The biaxial strain in the (100) plane is sought at which Ge2Sb2Te3Se2 (Cm) has a volume per atom of 27.198 Å³, with a tolerance of 0.070 Å³. Calculations with PBEsol in GPAW decide the question. Calculations are available only at the following settings: -1.5, -0.75, 0, +0.75 and +1.5 %.

At +1.5 % the calculation yields 28.680 Å³.

It is known that stretching a crystal usually gives it more volume. With the present value too high, the next run uses +0.75 % and gives 28.313 Å³.

From the last two runs a linear estimate gives about -1.53 %, so the next run is at -1.5 %, the nearest setting to it. It returns 27.229 Å³.

The tolerance is met, and no further runs are needed. The search took three runs.